In this exercise we look for the biaxial strain in the (001) plane at which NaLuO2 (I4_1/amd) has a maximum zone-centre phonon frequency without LO shift of 432 cm⁻¹, within 1 cm⁻¹. The calculations are done with PBE in VASP 6.6.1. Only the settings 0, +0.75, +1.5 and +2.25 % are open to calculation, so the search proceeds over this list alone.

We begin at +1.5 % and obtain 441 cm⁻¹. Because the value is too high and one point fixes no direction, we take a second point at +0.75 %, where we find 437 cm⁻¹. From a linear estimate through the last two runs, the target should lie near −0.19 %. The closest setting on offer is 0 %, which gives 432 cm⁻¹. That is close enough to 432 cm⁻¹ to meet the tolerance, and the search is therefore finished.